Exercise: at which biaxial strain in the (010) plane does the Fermi velocity of TiSi (Cmmm) reach 4.604 ×10⁵ m/s, within 0.020 ×10⁵ m/s? We answer this with PBEsol calculations in FLEUR. Consider only -1.6, -0.8, 0, +0.8 and +1.6 %, since runs at any other setting are not possible here.

The run at −1.6 % returns 4.173 ×10⁵ m/s. At the outermost setting the value is too low. The remaining candidates all lie on one side, and the next is 0 %. This run gives 4.360 ×10⁵ m/s.

The line through the two most recent results meets the target at roughly +2.09 %. Rounded to an available setting, this is +1.6 %, giving 4.603 ×10⁵ m/s. The value is accepted. In total, three runs were made.